**The minimum optical phonon frequency of crystals of space group R3: finding a suitable crystal**

The problem is to find which of 9 crystals of space group R3 has a minimum optical phonon frequency of 39.53 cm⁻¹, within 2.00 cm⁻¹. The minimum optical phonon frequency is calculated with PET-OMat-S+D3(BJ) in UPET, for one candidate at a time.

The table below lists the volume per atom of the candidates, as obtained in earlier calculations.

```json
[
  {"candidate": "Sc2AlN3", "volume per atom (Å³)": 12.26},
  {"candidate": "SnPbCl6", "volume per atom (Å³)": 29.41},
  {"candidate": "Li2ZrWO6", "volume per atom (Å³)": 10.82},
  {"candidate": "ScAlCl6", "volume per atom (Å³)": 23.99},
  {"candidate": "Sr2CaGa3Si3H3", "volume per atom (Å³)": 17.57},
  {"candidate": "Sr2CaGa3Sn3H3", "volume per atom (Å³)": 20.80},
  {"candidate": "ScGaCl6", "volume per atom (Å³)": 24.55},
  {"candidate": "AlGa4InN6", "volume per atom (Å³)": 11.94},
  {"candidate": "Sr2CaGa3Ge3H3", "volume per atom (Å³)": 18.15}
]
```

Since earlier results for crystals of space group R3 show that a larger volume per atom mostly accompanies a lower minimum optical phonon frequency, we let the volume per atom guide the choice.

The first calculation, for ScGaCl6, yields a minimum optical phonon frequency of 84.74 cm⁻¹. Too high a value calls for a larger volume per atom. The next candidate is SnPbCl6, at 29.41 Å³, and it yields 40.53 cm⁻¹. The value is within the tolerance of the target, and this crystal is the one sought.